This study addressed the biaxial strain in the (001) plane required for a Fermi velocity of 4.69 ×10⁵ m/s in TaVH (Cm), within 0.02 ×10⁵ m/s. The Fermi velocity was calculated with rSCAN using VASP 6.6.1. The geometries were taken from an earlier relaxation with PBEsol. Only the settings 0, +0.5, +1 and +1.5 % were available for the calculations.

The first run, at 0 %, gave 4.58 ×10⁵ m/s. With the first result too low at an end of the available range, all remaining candidates lay on a single side. +1 % was tried next and gave 4.72 ×10⁵ m/s. Since the target fell between the values obtained at 0 % and +1 %, an intermediate run at +0.5 % followed and yielded 4.64 ×10⁵ m/s. Between +0.5 % and +1 %, two adjacent settings, the result crossed the target of 4.69 ×10⁵ m/s without either value falling within the tolerance. The nearest result, 4.72 ×10⁵ m/s, was obtained with +1 %. By linear interpolation, the target corresponded to about +0.81 %.

The runs described above were made in the order shown below.

```
strain (%)	mean Fermi velocity (×10⁵ m/s)
0	4.58
1	4.72
0.5	4.64
```